**Candidates for a given band gap among crystals that contain oxygen**

Among 11 crystals that contain oxygen, a crystal with a band gap of 1.8 eV, within 0.1 eV, is sought. Candidates are calculated one after the other with PBEsol in GPAW 26.7.0.

The following table lists the mean nearest-neighbour distance of the candidates, taken from earlier calculations.

| candidate | structure | mean nearest-neighbour distance (Å) |
|---|---|---|
| TiGeSn2O8 | R3m | 1.7926 |
| Ba3Fe2SeO5 | P4/mmm | 2.2936 |
| HgO | zinc blende | 2.2578 |
| Sr2MgWO6 | Fm-3m | 2.1024 |
| Y2ScAlO6 | P4/mmm | 2.0302 |
| LuYO3 | P6_3/mmc | 2.1711 |
| Mg2ZnO3 | C2/m | 2.1052 |
| SrCaPb2O6 | P4/mmm | 2.2743 |
| Si2GeSnO8 | P2/m | 1.8292 |
| Ce2ZrO6 | P-3m1 | 2.2407 |
| BaY2FeO5 | Immm | 2.2021 |

In choosing candidates, use is made of earlier results for crystals that contain oxygen, in which a smaller band gap was mostly found where the mean nearest-neighbour distance was larger.

A first calculation was made for TiGeSn2O8, giving 2.5 eV. Since the result was too high, Si2GeSnO8 was chosen next for its larger mean nearest-neighbour distance of 1.8292 Å. A value of 2.4 eV was obtained. A linear estimate from the last two results places the target near a mean nearest-neighbour distance of 2.0488 Å. The closest remaining candidate is Y2ScAlO6, at 2.0302 Å, for which 2.3 eV was obtained. That is too high, so the next candidate should have a larger mean nearest-neighbour distance: Sr2MgWO6, with a mean nearest-neighbour distance of 2.1024 Å. It gives 2.8 eV. The result for Sr2MgWO6 moved away from the target, against the rule of thumb, so the mean nearest-neighbour distance is evidently not all that counts. The search was continued. Since the result was too high, Ce2ZrO6 was chosen next for its larger mean nearest-neighbour distance of 2.2407 Å. A value of 1.9 eV was obtained. Since this crystal meets the target, it is taken as the result of the search, which required five runs.